Finding the right strain along [010] under uniaxial stress for a chosen volume per atom in ScNbSi2Te8 (Cm)

The goal is a volume per atom of 26.491 Å³ for ScNbSi2Te8 (Cm), give or take 0.020 Å³. The question is what strain along [010] under uniaxial stress gets there. We use PBEsol calculations in GPAW 26.7.0 to find out. Runs were possible at a fixed set of settings only. These were -2.25, -1.5, -0.75 and 0 %.

A first calculation at 0 % gives 26.850 Å³. The search tries -1.5 % next and gets 26.622 Å³. The reason for this choice is simple. The value was too high, and stretching a crystal usually gives it more volume.

A straight line through the last two runs hits the target at about -2.36 %. The nearest available setting is -2.25 %. It gives 26.505 Å³. The value is within the tolerance. No further runs are needed.